Minimum direct gap of Y2TaNbO8 (Immm) as a function of pressure

Question: at which pressure does the minimum direct gap of Y2TaNbO8 (Immm) reach 2.463 eV, within 0.010 eV? We answer this with PBE calculations in VASP 6.6.1. Only the settings 0, 5, 10 and 20 GPa are available for runs.

The search begins at 20 GPa, with a result of 2.620 eV.
Run one sat at the edge of the available settings. The value it gave was too high. So the search can only move one way from here. Next up is 10 GPa, which gives 2.501 eV.
Drawing a straight line through the last two results gives about 6.8 GPa. The next run is at 5 GPa, the nearest option. The result is 2.440 eV.
No setting reaches the target of 2.463 eV. The results for 5 GPa and 10 GPa lie on either side of it. Neither is within the tolerance. The closest is 5 GPa, with 2.440 eV. A straight line between the two results reaches the target at about 6.9 GPa.

Here is the full list of runs. The order is the order in which they were made.

```json
[
  {"pressure (GPa)": 20, "minimum direct gap (eV)": 2.620},
  {"pressure (GPa)": 10, "minimum direct gap (eV)": 2.501},
  {"pressure (GPa)": 5, "minimum direct gap (eV)": 2.440}
]
```